Using r2SCAN in VASP, candidates from 9 crystals of space group Cm that contain sulfur are calculated one after another until one has an effective hole mass of 1.6 mₑ, within 0.1 mₑ. All crystal structures had first been relaxed with PBEsol.

Earlier calculations give the following band gap for the candidates.

```
candidate  band gap (eV)
In4Te2SeS           0.36
Zn5Se2S3            2.16
CaMg2CdS4           3.11
Mg2ZnCdS4           2.74
Hf3TeSe4S           0.44
Hg4Te2SeS           1.14
Ge3PbS4             0.67
Ge5Te4S             0.47
Zr4Se3S5            0.35
```

The choice is guided by earlier results for crystals of space group Cm that contain sulfur: where the band gap is larger, the effective hole mass is mostly larger as well.

The first candidate is Zn5Se2S3. Its effective hole mass comes out at 0.4 mₑ.

That is too low, so a crystal with a larger band gap is next: CaMg2CdS4, at 3.11 eV. It gives 1.6 mₑ.

This is the crystal that was sought, and the search ends.